**Finding the biaxial strain in the (0001) plane that gives Li3LaBi2 (P-3m1) the wanted strain normal to the plane**

We want to find the biaxial strain in the (0001) plane at which Li3LaBi2 (P-3m1) has a strain normal to the plane of 1.1 %, give or take 0.1 %. To find it, we run PET-OMat-S in UPET. Runs exist for -2, -1, +1 and +2 %. Those are the only settings we can pick from.

At +1 %, the first calculation comes out at -0.5 %. The current value is too low. It is known that a crystal that is stretched in a plane usually gets thinner across it. Following that, the next setting is -2 %, with a result of 1.2 %. Since this is within the tolerance of the target value, there is no need for another run.